We search for the biaxial strain in the (0001) plane at which the maximum zone-centre phonon frequency without LO shift of BN (wurtzite) reaches 1099.0 cm⁻¹ within 4.0 cm⁻¹, using PBEsol calculations in Quantum ESPRESSO. The available settings are limited to -3, -1.5, 0, +1.5 and +3 %.

We start at 0 % and obtain 1118.8 cm⁻¹.

This is too high, and a single run does not show which way to go, so we add a run at +1.5 %. It gives 1100.0 cm⁻¹.

We reach the target at +1.5 % with 1100.0 cm⁻¹, using two runs altogether.